### Matching a required band gap among crystals of space group Fm-3m

Which of 11 crystals of space group Fm-3m has a band gap of 2.3 eV, within 0.1 eV? The band gap is calculated with HSE06 in VASP for one candidate at a time. The geometries come from an earlier relaxation with PBE. The search can draw on the mean atomic mass of each candidate, already known and given in the table below.

```
candidate,mean atomic mass (u)
Cs2TlBiBr6,115.86
K2TiCl6,37.64
Rb2SiF6,34.78
Cs2TiCl6,58.49
Na2YAuF6,44.58
ZrSnPb2O6,72.03
Cs2AgBiCl6,79.54
Rb2TiCl6,47.94
Ba2LiOsO6,56.78
Rb2NiF6,38.18
Rb2KCrF6,37.60
```

Among crystals of space group Fm-3m, a higher mean atomic mass has mostly gone together with a smaller band gap in earlier results, and the choice of candidates follows this trend.

The calculation for the first candidate, Rb2SiF6, yields 9.2 eV.

The result is too high. The next candidate therefore has a higher mean atomic mass: Cs2TlBiBr6, at 115.86 u, which gives 2.3 eV.

The result agrees with 2.3 eV within the tolerance, which identifies this crystal as the one sought.